We search for the biaxial strain in the (0001) plane that brings the density of Al2AsP (R3m) to 2.993 g/cm³ ± 0.005 g/cm³, using PET-OMat-S in UPET. The accessible settings are limited to -1, -0.5, 0, +0.5 and +1 %.

At +0.5 %, the first calculation yields 2.971 g/cm³. The search moves to 0 %, because the value is too low and stretching a crystal usually lowers its density. The result there is 2.994 g/cm³. The tolerance is met, and the search concludes.